The biaxial strain in the (100) plane at which MgCuP (Pnma) reaches the wanted volume per atom

For MgCuP (Pnma), we want a volume per atom of 14.576 Å³ (within 0.040 Å³) and ask which biaxial strain in the (100) plane gives it. Calculations with PBEsol in VASP were used to find out. The calculations could be done at -1, 0, +1 and +2 % only.

The run at -1 % comes out at 14.265 Å³. So far the value is too low. We know that stretching a crystal usually gives it more volume, so the next step was +1 %, which gave 14.670 Å³.

Since the results at -1 % and +1 % are on either side of the target, the next run is at 0 %, in between. It gives 14.466 Å³. We could not find a setting that hits 14.576 Å³ within the tolerance. It sits between the results of the neighbouring settings 0 % and +1 %. Of these, +1 % comes closest with 14.670 Å³. Drawing a straight line between them suggests the target would be reached at about +0.5 %.